## Screening crystals of space group Fm-3m that contain chlorine for a given volume per atom

To find which of 15 crystals of space group Fm-3m that contain chlorine has a volume per atom within 0.400 Å³ of 24.835 Å³, I calculated the candidates in turn with PET-OMat-S, using UPET. These are the candidates, each with its known mean atomic mass:

\begin{tabular}{lr}
\hline
candidate & mean atomic mass (u) \\
\hline
Cs2InAgCl6 & 70.12 \\
Li6MnCl8 & 25.35 \\
K2NaSbCl6 & 43.56 \\
K2ScAuCl6 & 53.28 \\
Cs2NaBiCl6 & 71.05 \\
K3ScCl6 & 37.50 \\
Cs2LiLuCl6 & 66.04 \\
Rb2HfCl6 & 62.46 \\
K2PtCl6 & 54.00 \\
Rb2PtCl6 & 64.30 \\
Na2LiScCl6 & 31.06 \\
Cs2KScCl6 & 56.26 \\
Cs2PbCl6 & 76.19 \\
K2YAuCl6 & 57.68 \\
Cs2NaVCl6 & 55.25 \\
\hline
\end{tabular}

From what we already know about crystals of space group Fm-3m that contain chlorine, a larger volume per atom usually comes with a higher mean atomic mass. That guided the next pick. For K2YAuCl6, my first calculation, I got 30.759 Å³. Too high. Next I took K3ScCl6, whose mean atomic mass is lower (37.50 u), and got 32.514 Å³. K3ScCl6 moved the result away from the target despite its mean atomic mass, which shows that mean atomic mass isn't the whole story. The search went on from there. To bring the value down, the next candidate is Li6MnCl8, whose mean atomic mass is lower at 25.35 u. The result is 18.497 Å³. Joining the last two results with a straight line, I expected the target at a mean atomic mass of roughly 30.84 u. So I took Na2LiScCl6 (31.06 u) and got 24.785 Å³. So this one fits, and I did not need to look further.